**Finding the biaxial strain in the (0001) plane at which Mg2SiGeO6 (R3) reaches a target density**

Finding the biaxial strain in the (0001) plane at which the density of Mg2SiGeO6 (R3) is 4.467 g/cm³, within 0.010 g/cm³, took several PBEsol calculations in VASP, which I describe below. The settings open to us are -3.6, -2.4, -1.2 and 0 %, and no other values can be run.

The first run, at 0 %, gave 4.381 g/cm³. The value so far was too low, and since stretching a crystal usually lowers its density, the next setting had to lie on the side that corrects this. I chose -2.4 %, which gave 4.541 g/cm³. On a straight line through the previous two points the target falls at about -1.3 %. Taking the nearest setting, -1.2 %, gave 4.460 g/cm³. Since this lies within the tolerance, the search was complete after three runs.

All of the runs described so far are listed below, from first to last.

```
strain (%),density (g/cm³)
0,4.381
-2.4,4.541
-1.2,4.460
```